Finding the biaxial strain in the (0001) plane that gives WMo3SeS7 (P3m1) a chosen volume per atom

Our question concerns WMo3SeS7 (P3m1): which biaxial strain in the (0001) plane yields a volume per atom of 17.921 Å³ within 0.040 Å³? We proceed by running PBE+D3(BJ) calculations in the unnamed plane-wave code. Calculations are available only at -1, 0, +1 and +2 %, so the answer has to be one of these settings.

Starting at 0 %, we find 17.621 Å³. At present the result is too low. We know that stretching a crystal usually gives it more volume, and this points towards +2 %. That setting gives 18.211 Å³. The linear estimate from the last two runs is about +1.0 %. The nearest setting we can use is +1 %, giving 17.914 Å³. With 17.914 Å³ at +1 %, the target of 17.921 Å³ is met, after three runs.